For AlNi (CsCl type), the isotropic strain giving a pressure of 15 GPa (within 2 GPa) is determined by a series of PBE runs in the unnamed plane-wave code. Calculations are available for -2.54, -1.48, -0.59, +3.92 and +4.98 % only.

At −0.59 %, the first run yields 3 GPa.

The result is too low, and compressing the lattice raises the pressure. The next setting is therefore −1.48 %, for which 8 GPa is obtained.

Linear estimation from the last two results gives about −2.73 %. At −2.54 %, the nearest setting available, 14 GPa is obtained.

This is within the tolerance, and the search is ended.

All runs described above are listed below in the order in which they were made.

| strain (%) | pressure (GPa) |
|---|---|
| −0.59 | 3 |
| −1.48 | 8 |
| −2.54 | 14 |